We look for the biaxial strain in its plane that brings the electron affinity of HfSn3S8 (single layer) to 5.90 eV, to within 0.01 eV, with r2SCAN calculations run in VASP. Relaxation of the structures had been done earlier, with PBEsol. No setting other than -1, 0, +1 and +2 % can be run.

The run at 0 % comes first and returns 5.78 eV. The result is below the target, and the direction to move is not yet known. A run at -1 % gives 5.71 eV. The linear estimate from the last two runs is about +1.7 %, so the next run is at +2 %, the closest available setting: 5.90 eV. That meets the target 5.90 eV within the tolerance. Search complete after three runs.